# A target elastic constant C33 among crystals that contain tin

So here's the problem: of 13 crystals that contain tin, which one has an elastic constant C33 of 122.2 GPa, to within 7.0 GPa? We'll compute the elastic constant C33 one candidate at a time, with PET-OMat-S in UPET 0.3.1.

Earlier calculations give us the mean nearest-neighbour distance for each candidate. They are collected here:

```
candidate          mean nearest-neighbour distance (Å)
Si7Ge2Sn (R3m)                                  2.4055
VSnN2 (R-3m)                                    2.2013
Si2SnC3 (I-4m2)                                 1.9575
SnPb2S3 (P-3m1)                                 2.9630
SiSn (wurtzite)                                 2.6265
ScNbSn4 (I422)                                  2.9556
Cu3SnO (P-4m2)                                  2.2586
In4Au3Sn2 (P3m1)                                2.8968
CuAgAu3Sn3 (P3m1)                               2.7297
MoSn3S8 (R-3m)                                  2.5192
Ni7Pd2Sn3 (P3m1)                                2.5466
HoRu2Sn2 (I4/mmm)                               2.7616
Ni3Pt3Sn2 (P-4m2)                               2.7285
```

Earlier results for crystals that contain tin show that those with a larger mean nearest-neighbour distance mostly have a lower elastic constant C33. That gives us a way to choose the next candidate. So we try In4Au3Sn2 first, and the elastic constant C33 is 65.6 GPa. We're under the target, so the next candidate should have a smaller mean nearest-neighbour distance. SiSn has 2.6265 Å, and it comes out at 125.5 GPa. That is within the tolerance, so this crystal is the one we were looking for, found after two runs.